**Screening crystals that contain silicon for a target maximum zone-centre phonon frequency without LO shift**

We searched among 9 crystals that contain silicon for one with a maximum zone-centre phonon frequency without LO shift of 390.66 cm⁻¹, within 10.00 cm⁻¹, calculating the maximum zone-centre phonon frequency without LO shift with PET-OMat-S in UPET 0.3.1 for one candidate at a time. The table below lists the mean nearest-neighbour distance of each candidate, as known from earlier calculations.

\begin{tabular}{lr}
\hline
candidate & mean nearest-neighbour distance (Å) \\
\hline
VAlSiC (R3m) & 2.1671 \\
Si3Ge3Sn2 (Pm) & 2.4805 \\
Nb3Ni3Si2GeSn (Pm) & 2.4037 \\
Ag6MoSiO8 (R3) & 1.8932 \\
Si7Pb3 (I-4m2) & 2.5284 \\
VMnSi2 (P2\_1) & 2.3432 \\
Cu2SiP2Cl2 (Fmm2) & 2.1526 \\
Ni3SiSn3 (Cm) & 2.5127 \\
ScHf3Ti4Si8 (Pm) & 2.5336 \\
\hline
\end{tabular}

For crystals that contain silicon, a larger mean nearest-neighbour distance has mostly been found alongside a lower maximum zone-centre phonon frequency without LO shift in earlier results, which informed the order in which candidates were examined. The first candidate, Nb3Ni3Si2GeSn, gives a maximum zone-centre phonon frequency without LO shift of 454.57 cm⁻¹. The value exceeds the target, and we therefore selected Si3Ge3Sn2, whose mean nearest-neighbour distance of 2.4805 Å is larger. Its calculation gives 404.23 cm⁻¹. A straight line through the last two results puts the target at a mean nearest-neighbour distance of about 2.5012 Å. Of those left, Ni3SiSn3 comes nearest (2.5127 Å), and it gives 275.75 cm⁻¹. The search does not yield a crystal with the desired properties. On the basis of the results already in hand and the rule that directed the choice of candidates, such a crystal would have a mean nearest-neighbour distance from 2.4805 Å to 2.5127 Å, but none of the untried candidates lies in this range. The nearest approach to it came from Si3Ge3Sn2, with 404.23 cm⁻¹.